The task is to find which of 10 films that contain lithium has an ionisation energy of 3.6 eV, within 0.1 eV. The ionisation energy is calculated for one candidate at a time with PBE+D3 in CP2K. The crystal structures were relaxed beforehand with PBE.

For each candidate, the band gap is available from earlier work and is summarised here.

```
candidate         crystal structure    film  band gap (eV)
Li3P(11-20)                P6_3/mmc  10.6 Å          0.986
Li2O(111)              antifluorite  16.0 Å          3.336
LiGaAsI(11-20)                  R3m   6.2 Å          0.898
NaLiAl2S4(11-20)               P3m1   9.6 Å          2.233
Cs2LiCl3(110)                  Cmcm  12.6 Å          4.320
LiCuO(110)                   I4/mmm  12.0 Å          1.520
CsLiBr2(100)                 P4/nmm  10.5 Å          4.181
LiMgH3(11-20)                   R3c   5.0 Å          3.131
Na3Li3Sb2(11-20)               P3m1  12.7 Å          0.755
Li4SiGeS6(010)                   Cm  17.7 Å          2.361
```

The choice is guided by a trend seen in earlier results for films that contain lithium: where the band gap is larger, the ionisation energy is mostly higher as well.

First, Cs2LiCl3(110) was calculated, giving 5.5 eV. Too high. Following the rule of thumb, LiCuO(110) was chosen next for its smaller band gap of 1.520 eV, and it gave 3.9 eV. A linear estimate from the last two results placed the target at a band gap of about 0.995 eV. The nearest candidate left was Li3P(11-20) (0.986 eV), which gave 4.3 eV. The rule of thumb did not hold for Li3P(11-20), whose result lies further from the target. The band gap alone is not decisive, so the search proceeds. As the value is too high, the search moved to a smaller band gap, choosing Na3Li3Sb2(11-20) (0.755 eV). The calculation gave 3.6 eV. This identifies the crystal in question, and no further candidates were examined.